We want to find the biaxial strain in the (100) plane at which Cs2ZnCdO3 (Pc) has a mean nearest-neighbour distance of 2.2664 Å, give or take 0.0006 Å. The runs use PBEsol in Quantum ESPRESSO. The set of settings that can be run is fixed to 0, +1, +2 and +3 %.

Running at +2 % first, we obtain 2.2677 Å. The result so far is too high. Since stretching a crystal usually moves its atoms apart, the next run moves to +1 %, which gives 2.2647 Å. This search finishes without a setting inside the tolerance. The target of 2.2664 Å sits between the results of the neighbouring settings +1 % and +2 %. The better of the two is +2 %, giving 2.2677 Å, and a straight line between them meets the target at roughly +1.6 %.